Using PBEsol in the unnamed code, the share of Ti replaced by Zr was adjusted from run to run to bring the lattice parameter c of TiSiGe (F222) to 8.6100 Å, within 0.0200 Å. The available settings are limited to 0, 25, 50, 75 and 100 %.

The search begins at 100 %, which yields 9.0387 Å. The first run used a setting at one end of the available range, and its value was too high. Only settings on one side therefore remain, and the next is 50 %, which gives 8.8398 Å. Still short of the target, though heading the right way. Continuing to 25 % gives 8.7254 Å. Moving further in the same direction, to 0 %, gives 8.6172 Å. This meets the target within the tolerance, and the search finished after four runs.